Pressure as a handle on the volume per atom of Sc2AlInN4 (Pmmm)

Which pressure gives Sc2AlInN4 (Pmmm) a volume per atom of 10.13 Å³, within 0.04 Å³? Calculations with PBEsol in VASP 6.6.1 will tell us. The runs available to us cover 0, 5, 10, 15 and 20 GPa, and nothing in between.

Our first run is at 10 GPa, and it returns 10.43 Å³.

Here is the reasoning. The value is too high, and pressure lowers the volume per atom. Following that, we pick 15 GPa and get 10.23 Å³.

Right direction, but not far enough yet. Next is 20 GPa, further along, with 10.05 Å³.

Between 15 GPa and 20 GPa the result crosses 10.13 Å³, but those are neighbouring settings and neither lands within the tolerance. We stop here. The best we have is 20 GPa, giving 10.05 Å³, and a linear estimate puts the crossing at about 17.8 GPa.